Screening crystals of space group I-42m for a prescribed band gap

We search 10 crystals of space group I-42m for a band gap of 1.430 eV within 0.030 eV. The band gap of each candidate is calculated separately with r2SCAN0 in VASP 6.6.1. Before these calculations, the structures were relaxed with r2SCAN. The mean atomic mass is available for all candidates and appears in the following table.

```
candidate,mean atomic mass (u)
Au2HgSiTe4,141.6
CdCu2SnTe4,108.6
Si7Sn,39.4
Ag2HgSiTe4,119.4
Si7C,26.1
CdAg2SnSe4,95.3
TiCu2HgS4,63.0
MgZnSn2As4,78.3
Cu2HgSiTe4,108.3
Li2HgSiTe4,94.1
```

Earlier results are available for crystals of space group I-42m. They show that the band gap mostly falls as the mean atomic mass rises, so a higher mean atomic mass points to a smaller band gap. This guides the selection. The first candidate is Li2HgSiTe4, with a band gap of 2.386 eV. Since the value is too high, Au2HgSiTe4 is taken next for its higher mean atomic mass of 141.6 u. The result is 0.471 eV. From a straight line through the last two results, the target lies at a mean atomic mass of about 117.8 u. The next candidate is Ag2HgSiTe4, with 119.4 u. Its result is 1.393 eV. Drawing a straight line through the last two results gives a mean atomic mass near 118.5 u. CdCu2SnTe4, with a mean atomic mass of 108.6 u, is the nearest candidate left and yields 1.430 eV. This crystal meets the target within the tolerance. The search is complete.